Control of density in ZnCdO2 (I4_1/amd) by pressure

Using r2SCAN in VASP, runs at several settings of the pressure are made until the density of ZnCdO2 (I4_1/amd) lies within 0.020 g/cm³ of 7.736 g/cm³. Calculations are available only at 0, 2.5, 5 and 10 GPa.

We start at 0 GPa, which gives 7.526 g/cm³.

It is known that pressure raises the density. With the value so far too low, the search moves to 5 GPa, which yields 7.745 g/cm³.

This meets the target of 7.736 g/cm³ within the tolerance, and no further runs are needed.